This search looks among 9 crystals that contain rubidium for an effective electron mass of 0.28 mₑ within 0.02 mₑ. Candidates are taken one by one, and each is calculated with PBE in GPAW. The crystal structures used here had been relaxed beforehand with PBEsol. The table below gives the minimum direct gap for each candidate, taken from earlier calculations.

| candidate | structure | minimum direct gap (eV) |
|---|---|---|
| Rb4HfSe4 | P-43m | 2.65 |
| RbHSO4 | P2_1/c | 5.75 |
| CsRbInAgCl6 | F-43m | 0.88 |
| Rb2Ge2Br3Cl3 | P-4m2 | 0.42 |
| RbTiCuN2 | P-4m2 | 1.25 |
| RbInS2 | I-42d | 1.96 |
| Rb2LiRhBr6 | P-3m1 | 1.48 |
| CsRbInAgF6 | F-43m | 1.86 |
| CsRbSnF6 | P3m1 | 5.63 |

For crystals that contain rubidium, earlier results suggest that the effective electron mass is mostly larger where the minimum direct gap is larger. We use this as a guide. First, Rb2LiRhBr6 is calculated, with a result of 1.03 mₑ. The value is too high. CsRbInAgCl6, whose minimum direct gap is smaller at 0.88 eV, comes next and gives 0.27 mₑ. With this result inside the tolerance, the search stops here, after two runs.